At what strain along [111] under uniaxial stress does the transverse strain of Mg2Si (antifluorite) come to 0.5 % within 0.1 %? I determined this with PBEsol calculations in VASP. The available runs cover -2.4, -1.2, +1.2 and +2.4 % and nothing in between.

Starting at +2.4 %, I obtain -0.4 %.

With the value too low, I used what is known from physics: a crystal that is stretched in one direction usually shrinks across it. That pointed me to +1.2 %, and the run gave -0.2 %.

From a straight line through the last two runs I expect the target near -3.0 %, so I go to -2.4 %, the closest available. The result is 0.5 %.

That is close enough, so no further runs were needed.

I list the runs below in the same order as I carried them out.

| strain (%) | transverse strain (%) |
|---|---|
| 2.4 | -0.4 |
| 1.2 | -0.2 |
| -2.4 | 0.5 |